## Adjusting pressure to reach a target lattice parameter a in MgO (rock salt)

Calculations at the PBE level in CP2K are used here to find at which pressure the lattice parameter a of MgO (rock salt) equals 4.280 Å, within 0.002 Å. We can run the calculations at 0, 1.5, 3 and 4.5 GPa, and at no other settings.

At 0 GPa, the first result is 4.295 Å. Our value at this stage is too high, and pressure usually shortens the lattice parameters. The next setting is therefore 3 GPa, with a result of 4.266 Å.

Using a straight line through the two latest results gives about 1.6 GPa, and the run at 1.5 GPa, the nearest setting, gives 4.280 Å. The search is complete after three runs, since the value meets the tolerance.